For Na2SbH2Cl (Pm), the density should come to 2.43 g/cm³, within 0.03 g/cm³. Calculations with PBE in VASP 6.6.1 determine the pressure needed. Calculations are available only at the following settings: 0, 1, 2, 3 and 4 GPa.

Starting at 1 GPa, the run gives 2.78 g/cm³. So far the result is too high. It is known that pressure raises the density. The search therefore continues with 0 GPa and obtains 2.44 g/cm³. This lies within the tolerance of the target, so the search ends after two runs.